The question is which of 14 crystals that contain copper has a volume per atom of 12.2 Å³, within 0.4 Å³. I calculated the volume per atom for one candidate at a time, with SevenNet-0 in SevenNet. The candidates and their known mean atomic mass:

| candidate | mean atomic mass (u) |
|---|---|
| MnCuO2 (P-1) | 38 |
| SrYCuAgO5 (P4mm) | 48 |
| SrCaCu2Bi4 (P4mm) | 136 |
| ScAlCu2O4 (P-3m1) | 33 |
| CuAg2Sn (Heusler) | 99 |
| CuAg2C3S3N3 (Cm) | 38 |
| LiCuPt (Imma) | 89 |
| AlCuPd2 (P4/mmm) | 76 |
| Co3NiCu2 (C2/m) | 60 |
| CuSeO4 (Cmcm) | 34 |
| Cu2GeSe3 (Imm2) | 73 |
| InCu4Au (F-43m) | 94 |
| In2Ni4CuAg (Pm) | 79 |
| ZrCuF6 (Fm-3m) | 34 |

For crystals that contain copper, earlier results link the two properties. Those with a higher mean atomic mass mostly have a larger volume per atom. I picked candidates on that basis.

I started with ScAlCu2O4, which gives 11.6 Å³. Too low, so I picked MnCuO2, whose mean atomic mass is higher at 38 u. Its result is 12.2 Å³. This is the one. The search among the crystals stops here.